Among 13 crystals that contain aluminium, a crystal with a band gap of 2.532 eV, within 0.100 eV, is sought. Candidates are calculated one after another with PBEsol, using FLEUR MaX-R8.1. The geometries were not optimized with the present method. They had been relaxed with PBE in advance. Values of mean atomic mass, already available for each candidate, are as follows.

| candidate | mean atomic mass (u) |
|---|---|
| AlGaInN3 (Pmm2) | 42.3 |
| AlN (P6_3/mmc) | 20.5 |
| AlCoAgRu (F-43m) | 73.7 |
| GaAlSb2 (Pmc2_1) | 85.1 |
| AlGa2InSb4 (R3m) | 96.0 |
| Ca3Al2N4 (C2/c) | 25.6 |
| Al4P3N (P-43m) | 26.9 |
| Al5AuW2 (P4/mmm) | 87.4 |
| AlGaSe3 (R32) | 66.7 |
| Al3CoNiRu (P3m1) | 49.9 |
| AlIn3O6 (R3) | 46.7 |
| AlGaBi2 (P3m1) | 128.7 |
| YAl4N5 (I4/m) | 26.7 |

Earlier results show a trend for crystals that contain aluminium: those with a higher mean atomic mass mostly have a smaller band gap. Candidates are chosen with this in mind. Beginning with AlGaInN3, the calculation yields a band gap of 0.987 eV. Because the result lies below the target, the choice falls on a crystal with a lower mean atomic mass, namely AlN (20.5 u). The calculated value is 3.140 eV. From the last two results, a straight line gives a mean atomic mass of about 26.7 u as the estimate for the target. The candidate closest to it among those remaining is YAl4N5 (26.7 u), for which the calculation gives 2.374 eV. This is below the target, so a crystal with a lower mean atomic mass is taken next. The choice is Ca3Al2N4, whose mean atomic mass is 25.6 u, and it gives 2.478 eV. The crystal thus meets the target of 2.532 eV, and the search concludes.